# Which of the crystals that contain germanium has the wanted minimum direct gap

The task is to find which of 12 crystals that contain germanium has a minimum direct gap of 3.09 eV, within 0.20 eV. The minimum direct gap is calculated for one candidate at a time with HSE06 in the unnamed plane-wave code. Before these calculations, the structures had been relaxed with r2SCAN. For every candidate, the mean atomic mass is known beforehand and given below.

```
candidate,mean atomic mass (u)
Zr2SiGeO8 (I-4m2),34.26
BeGeAs2 (I-42d),57.87
Si3GeO8 (Cmmm),23.74
HfGe5N8 (R-3m),46.69
SiGe3 (P-3m1),61.49
MgGe2TeO6 (Fm-3m),39.32
Al2SiGeO7 (Cm),24.24
ZrGeO4 (Pmn2_1),37.98
ZnAg2GeTe4 (I-4),108.02
ZnGa2GeN4 (I-42m),41.69
Sr2SiGeO6 (Fm-3m),37.19
Zr3Ge3N8 (R-3m),43.12
```

Among crystals that contain germanium, a higher mean atomic mass has mostly gone with a smaller minimum direct gap in earlier results, and the search uses this to choose the next candidate.

1. We start with Zr2SiGeO8, which gives 6.72 eV.
2. Too high, so we choose a higher mean atomic mass. The next candidate is SiGe3 (61.49 u), which gives 0.89 eV.
3. A linear estimate based on the last two results points to a mean atomic mass of about 51.21 u. The nearest candidate still available is HfGe5N8, with 46.69 u. It gives 2.26 eV.
4. Drawing a straight line through the last two results, we expect the target near a mean atomic mass of 37.72 u. The closest remaining candidate is ZrGeO4 at 37.98 u, which gives 3.78 eV.
5. The linear estimate from the last two results is a mean atomic mass of about 41.93 u. We take ZnGa2GeN4, the nearest candidate left with 41.69 u, and obtain 2.99 eV.

Since this matches 3.09 eV within the tolerance, the search ends with this crystal.